Which of 12 germanium-doped crystals has a substitution energy of 2.48 eV, give or take 0.10 eV? To answer this, we calculate the substitution energy of one candidate after another, using PBEsol in GPAW 26.7.0. The following table shows the distance to the site's neighbours for each candidate, as obtained in earlier calculations.

```
candidate    crystal structure                             defect  mean distance to neighbours (Å)
LiGaTe2                  I-42d         Ge-doped, cell of 40 atoms                           2.7287
AlGa2InS6                   R3         Ge-doped, cell of 30 atoms                           2.5348
Cu3Sn                 P6_3/mmc         Ge-doped, cell of 24 atoms                           2.6446
Ga3Sb2As                  Imm2         Ge-doped, cell of 30 atoms                           2.6246
TaSi2                   P6_222         Ge-doped, cell of 27 atoms                           2.8601
RuSi                 CsCl type         Ge-doped, cell of 32 atoms                           2.5556
Al3BAs4                   Amm2         Ge-doped, cell of 32 atoms                           2.5778
AlInP2                     R3m         Ge-doped, cell of 28 atoms                           2.4946
AsI3                         –  Ge-doped, sheet, cell of 32 atoms                           2.8501
Al4GaAs5                   R3m         Ge-doped, cell of 30 atoms                           2.4585
Al5GaSb2As4                 Cm         Ge-doped, cell of 24 atoms                           2.5578
LiBC                  P6_3/mmc         Ge-doped, cell of 54 atoms                           1.8224
```

We can guide the search with a trend seen in earlier results for germanium-doped crystals: where the distance to the site's neighbours is larger, the substitution energy is mostly lower. The calculation for Ge-doped Al3BAs4, our first candidate, yields −1.05 eV. Too low. A crystal with a smaller distance to the site's neighbours should bring us closer, so we try Ge-doped LiBC with 1.8224 Å, which gives 4.03 eV. Too high. A crystal with a larger distance to the site's neighbours should bring us closer, so we try Ge-doped Al4GaAs5 with 2.4585 Å, which gives 1.81 eV. We were looking for a crystal that meets the target of 2.48 eV, and three runs have not produced one. Following the rule that guided the search and taking the results so far into account, such a crystal would need a distance to the site's neighbours somewhere between 1.8224 Å and 2.4585 Å. None of the candidates still untried lies in that range, so the search closes here, with the 1.81 eV of Ge-doped Al4GaAs5 as the closest result.